The question for WTe2 (P6_3/mmc) is at which number of layers its band gap reaches 1.114 eV, within 0.010 eV. We are answering it with PBE calculations in PySCF 2.15.1. For the geometry, we relied on structures relaxed earlier with rev-vdW-DF2. We can carry out the calculations at 1, 2, 3 and 4 layers, and at no other settings.

The first run, at 2 layers, gives 1.027 eV. Since the value is too low and one run can't show the direction, we checked 3 layers as well, which gives 0.930 eV.

Since the last step went the wrong way, the next run is at 1 layer, on the other side. It comes out at 1.112 eV. We are now within the tolerance of the target, so no further runs are needed. In total the search took three runs.